Among 12 crystals of space group I-4m2, a crystal with a minimum direct gap of 1.037 eV (tolerance 0.090 eV) was sought. Each candidate was calculated in turn with LDA in VASP 6.6.1. All calculations used structures previously relaxed at the r2SCAN level. For all candidates, the mean atomic mass was available beforehand, as listed below.

| candidate | mean atomic mass (u) |
|---|---|
| Sc3Si2N3O4 | 24.8 |
| ScTaO4 | 48.3 |
| Al3Ga2As5 | 59.5 |
| Cd5Te4Se | 115.1 |
| Si2C3 | 18.4 |
| MgZn4O5 | 36.6 |
| Al3Ga2Sb5 | 82.9 |
| Ga3As2P | 65.0 |
| Al3Ga2P5 | 37.5 |
| Sc2GeTe4 | 96.1 |
| NbVBi2O8 | 57.5 |
| SiGe5 | 65.2 |

Earlier results for crystals of space group I-4m2 showed that those with a higher mean atomic mass mostly had a smaller minimum direct gap. This trend was used to choose the next candidate.

The first candidate was SiGe5, with a minimum direct gap of 0.361 eV. To bring the value up, a lower mean atomic mass was needed. ScTaO4, at 48.3 u, was calculated and returned 2.897 eV. A linear estimate from the last two results placed the target near a mean atomic mass of 60.7 u. The closest remaining candidate, Al3Ga2As5 at 59.5 u, returned 1.029 eV. This crystal fulfilled the target, 1.037 eV, and the search ended after three runs.